Objective: identify which of 8 films with (111) faces has a work function of 5.094 eV, within 0.050 eV. The work function is calculated for one candidate at a time with PBE in the unnamed plane-wave code. Table: mean nearest-neighbour distance of each candidate, taken from earlier calculations.

```
candidate     crystal structure                    film  mean nearest-neighbour distance (Å)
FeNi6Pt(111)                  –  8 Å, Fe at the surface                               2.4989
W(111)                      bcc                   4.6 Å                               2.5000
Ni3Pt(111)           Cu3Au type                   6.3 Å                               2.5398
Ag(111)                     fcc                  14.4 Å                               2.9179
YPb3(111)            Cu3Au type                  17.0 Å                               3.3243
In(111)                     bcc                   8.8 Å                               3.2365
PdSe2(111)                 Pa-3                  11.0 Å                               2.5293
In3Sn(111)                    –  9 Å, Sn at the surface                               3.1305
```

Selection rule, valid for films with (111) faces: a larger mean nearest-neighbour distance mostly indicates a smaller work function, according to earlier results.

Candidate 1: Ag(111). Calculated work function: 4.434 eV. The value is too low. PdSe2(111), with its smaller mean nearest-neighbour distance of 2.5293 Å, is calculated next and yields 5.396 eV. The two most recent results, on a straight line, reach the target at a mean nearest-neighbour distance of approximately 2.6513 Å. Calculated next: Ni3Pt(111) (2.5398 Å), with 5.151 eV. Outcome: no match. Expected range of mean nearest-neighbour distance, derived from the results so far and the search rule: 2.5398 Å to 2.9179 Å. Untried candidates within this range: none. Closest computed value: 5.151 eV, for Ni3Pt(111). Runs performed: three runs.